### How a crystal with a target volume per atom is picked out from crystals that contain sulfur

The task is to find which of 14 crystals that contain sulfur has a volume per atom of 19.37 Å³, within 0.50 Å³. For this, the volume per atom of one candidate after another is calculated with PBE+D3(BJ), using the unnamed code.

Each candidate has a known mean atomic mass, and these values are listed in the following table.

| candidate | structure | mean atomic mass (u) |
|---|---|---|
| Sn5Se4S6 | P1 | 73.5 |
| YPt2S4 | P-3m1 | 86.8 |
| MgS | rock salt | 28.2 |
| LaS | rock salt | 85.5 |
| PbS | R3m | 119.6 |
| WS2 | P-6m2 | 82.7 |
| MoS2 | R-3m | 53.4 |
| MgH14C2S2N2O10 | P1 | 10.1 |
| ZnS | zinc blende | 48.7 |
| PtS2 | CdI2 type | 86.4 |
| TiS2 | P-3m1 | 37.3 |
| CdS | P3m1 | 72.2 |
| CS2 | P4/mmm | 25.4 |
| MgS | zinc blende | 28.2 |

Earlier results for crystals that contain sulfur show that those with a higher mean atomic mass mostly have a larger volume per atom. This is used to guide the choice of the next candidate.

A value of 27.83 Å³ is obtained for CdS, the first candidate. This result is too high, so a crystal with a lower mean atomic mass is chosen next: CS2, whose mean atomic mass is 25.4 u. It gives 12.98 Å³. From the last two results, a straight line suggests a mean atomic mass of about 45.5 u. The candidate closest to this is ZnS, with 48.7 u, and a value of 19.41 Å³ is found. This crystal is therefore the one that was looked for, and the search is complete.